Which strain along [110] under uniaxial stress brings the density of SrTiO3 (cubic perovskite) to 5.117 g/cm³, within 0.005 g/cm³? Calculations with PBEsol, done in the unnamed code, settle this. Calculations can be done at -2, -1, 0, +1 and +2 % and at no other setting.

First run at -2 %. Result: 5.224 g/cm³. The value so far is too high. Since stretching a crystal usually lowers its density, the next setting is -1 %. It gives 5.198 g/cm³.

Drawing a straight line through the last two results points to about +2.1 %. The next run is at +2 %, the nearest possible. It gives 5.117 g/cm³. This is within the tolerance. The search ends.